For 9 crystals of two elements, the density is computed one by one with optB88-vdW using VASP, until a value of 5.453 g/cm³ within 0.400 g/cm³ is found.

Known values of the mean atomic mass are given for all candidates in the following table.

| candidate | mean atomic mass (u) |
|---|---|
| IrSn2 (fluorite) | 143 |
| Si3C5 (P-43m) | 18 |
| TaRu3 (P6_3/mmc) | 121 |
| NiTe (NiAs type) | 93 |
| AgPt2 (I4/mmm) | 166 |
| LiI (wurtzite) | 67 |
| CS2 (rutile) | 25 |
| Se2C (Pa-3) | 57 |
| TiSi2 (Fddd) | 35 |

In earlier results for crystals of two elements, the mean atomic mass and the density mostly rise together: a higher mean atomic mass is accompanied by a higher density. The choice of candidates follows this trend. A first calculation is made for CS2, giving 1.622 g/cm³. As the value lies below the target, LiI is selected, having a higher mean atomic mass of 67 u. It gives 3.416 g/cm³. A straight line through the last two results puts the target at a mean atomic mass of about 115 u. Of the candidates left, TaRu3 comes nearest, at 121 u. It gives 13.582 g/cm³. A straight line through the last two results puts the target at a mean atomic mass of about 78 u. Of the remaining candidates, NiTe comes nearest (93 u) and gives 8.230 g/cm³. On the basis of the results obtained and the rule by which the search was guided, the wanted crystal is expected to have a mean atomic mass between 67 u and 93 u. No untried candidate falls within this range, and the search is therefore closed without a match. The closest result, 3.416 g/cm³, was obtained for LiI.